### CdS (wurtzite): phonon-limited electron mobility at 300 K as controlled by biaxial strain in the (0001) plane

The question addressed here is what biaxial strain in the (0001) plane gives CdS (wurtzite) a phonon-limited electron mobility at 300 K of 344 cm²/(V s), to within 3 cm²/(V s). Each step is a calculation with r2SCAN, carried out in VASP. For the mobility, the bands were fitted to HSE06 in VASP, and the electron–phonon couplings come from a GGA in Quantum ESPRESSO. The available settings are limited to 0, +1.5, +3 and +4.5 %.

At 0 %, the starting point, the result is 387 cm²/(V s). The first run used a setting at one end of the available range, and its value was too high. Only settings on one side therefore remain, and the next is +3 %, which gives 345 cm²/(V s). That lies close enough to 344 cm²/(V s), and the search stops after two runs.